# ZnHg4S5 (R3m): adjusting biaxial strain in the (10-10) plane to reach a chosen volume per atom

We look for the biaxial strain in the (10-10) plane that gives ZnHg4S5 (R3m) a volume per atom of 25.112 Å³, to within 0.030 Å³, using PBE in the unnamed plane-wave code. The setup allows runs at -2.4, -1.6, -0.8 and 0 % and at no other settings.

The run at -2.4 % gives 24.913 Å³. The value so far is too low. Since stretching a crystal usually gives it more volume, the next run moves to -1.6 %, which gives 25.101 Å³. This meets the target of 25.112 Å³, so no further runs are needed.